# Solution: choosing among crystals that contain germanium by minimum direct gap

The task is to find, among 14 crystals that contain germanium, a crystal whose minimum direct gap is 2.70 eV to within 0.20 eV. The minimum direct gap is computed with r2SCANh in VASP, one crystal after another. The crystal structures had been relaxed with r2SCAN before these calculations.

The following table gives the known mean atomic mass of each candidate.

| candidate | structure | mean atomic mass (u) |
|---|---|---|
| SiGe5 | P-3m1 | 65.2 |
| Si3GeO8 | Pmmm | 23.7 |
| Cu4Hg2GeSnSe8 | Amm2 | 92.4 |
| Be2GeSnSb4 | I-4 | 87.1 |
| Ge2PbS3 | Immm | 74.8 |
| Be2GeSnAs4 | I-4 | 63.6 |
| SiGe7 | Pmn2_1 | 67.1 |
| Ge2PbSe3 | Immm | 98.2 |
| Hf2NiPtGe2 | P-4m2 | 126.0 |
| ZrGeO4 | P2_1 | 38.0 |
| Ag2GeTe3 | Cmc2_1 | 111.9 |
| Ti3GeO8 | Pmmm | 28.7 |
| SiGe | zinc blende | 50.4 |
| CaCu2GeTe4 | I-42m | 93.8 |

What we know from crystals that contain germanium is that a higher mean atomic mass tends to come with a smaller minimum direct gap. The choice of candidates follows from this.

The first candidate is Hf2NiPtGe2, and its minimum direct gap comes out as 1.16 eV. With the value too low, the next choice is Ge2PbSe3, which has a lower mean atomic mass of 98.2 u and gives 0.51 eV. Here the trend breaks down: Ge2PbSe3 ends up further from the target. We keep in mind that the mean atomic mass is only a rough guide and continue. As the value falls short of the target, the next candidate is chosen with a lower mean atomic mass. This is Be2GeSnAs4 (63.6 u), which yields 1.68 eV. From the last two results, a linear estimate gives a mean atomic mass of about 33.4 u. Among the crystals not yet calculated, ZrGeO4 is closest with 38.0 u. Its result is 4.83 eV. Fitting a straight line to the last two results points to a mean atomic mass of about 55.3 u. The nearest candidate left is SiGe with 50.4 u, and we find 2.66 eV. That makes it the crystal we set out to find.